Target: a volume per atom of 10.56 Å³ for AlN (rock salt), within 0.20 Å³. Variable: share of Al replaced by In. Method: PBEsol in GPAW. Only the following settings are available: 0, 25, 50, 75 and 100 %.

First run: 100 %, giving 12.49 Å³.

The first run used a setting at one end of the range. Its result was too high. Only settings on one side remain. The next run uses 50 % and gives 10.70 Å³.

The target was 10.56 Å³. This result is within the tolerance, so the search ends.